At which share of Ga replaced by Al does Ga2O3 (C2/m) reach a band gap of 4.504 eV, within 0.100 eV? We answer this with AM05 calculations in SIESTA 5.4.2. We can run at 0, 25, 50, 75 and 100 % only.

We start at 0 % and obtain 2.011 eV.
Because the first run already sat at one end of the range and came out too low, the search can only move to one side. With 50 %, the result is 3.135 eV.
That moved toward the target without reaching it. Further on, 75 % gives 3.647 eV.
Going further in the same direction, 100 % returns 4.439 eV.
The target of 4.504 eV is thus met within the tolerance after four runs.